The task was to find the biaxial strain in the (0001) plane that brought the volume per atom of W4SeS7 (P3m1) to 18.051 Å³, within 0.030 Å³. Each run was a PET-MAD-S 1.6+D3(BJ) calculation done in UPET 0.3.1. We could only run calculations at -1, -0.5, 0, +0.5 and +1 %, so we limited the search to these settings.

We started at 0 % and got 18.270 Å³.

We were too high at this stage. Since stretching a crystal usually gives it more volume, we moved to -1 %, on the side that should correct this. That run gave 17.972 Å³.

A linear estimate from the last two runs put the target near -0.73 %. We used -0.5 %, the closest setting we could take, and obtained 18.117 Å³.

Neither -1 % nor -0.5 % gave a result within the tolerance, although the target of 18.051 Å³ fell between them, and no setting lay between these two. The best we could do was -0.5 %, at 18.117 Å³. Drawing a straight line between the two results, we estimated that the target would be reached at about -0.73 %.